At which biaxial strain in the (111) plane does the density of SrZrO3 (cubic perovskite) equal 5.16 g/cm³, within 0.01 g/cm³? The question is answered by PBEsol calculations in VASP. The setting can take only the values 0, +1, +2 and +3 %, and no others are available for calculation.

At 0 %, the first run yields 5.34 g/cm³. At this stage the result was too high. It is known that stretching a crystal usually lowers its density. Accordingly, the search moved to +1 %, where the calculated value was 5.28 g/cm³. A straight line through the last two runs reaches the target at about +3.0 %. The nearest available setting, +3 %, gives 5.16 g/cm³. This result lies within the tolerance, and the search ended.